Aim: find among 12 crystals of three elements one whose mean nearest-neighbour distance is 2.460 Å, within 0.030 Å. Candidates are run one by one with PET-OMat-S in UPET. The mean atomic mass of every candidate is already known and is listed below.

```
candidate  structure  mean atomic mass (u)
TaWMo           P3m1                 153.6
Ni2AsP          Amm2                  55.8
LiYTe2           R3m                  87.8
BaAu2S2       I4/mmm                 119.1
CoAgGe2       Pmn2_1                  78.0
HfTiC2        P4/mmm                  62.6
Co3AlB         Pm-3m                  42.9
Si6Ge5C           P1                  45.3
MnPdS2          Pmm2                  56.4
MgCo3O4         Amm2                  33.1
Pt6SbAs         I4mm                 170.9
LuCrGe2         Cmcm                  93.1
```

Previous results suggest that, for crystals of three elements, the mean nearest-neighbour distance is mostly larger where the mean atomic mass is higher. Candidates are picked with this in mind.

Starting with BaAu2S2: 2.852 Å.

Above target, hence a candidate with a lower mean atomic mass: HfTiC2, with 62.6 u, giving 2.247 Å.

By a linear estimate the target sits at a mean atomic mass of about 82.5 u, so the next candidate is CoAgGe2, with 78.0 u, the nearest of those left. Result: 2.450 Å.

That matches the target of 2.460 Å. Search closed after three runs.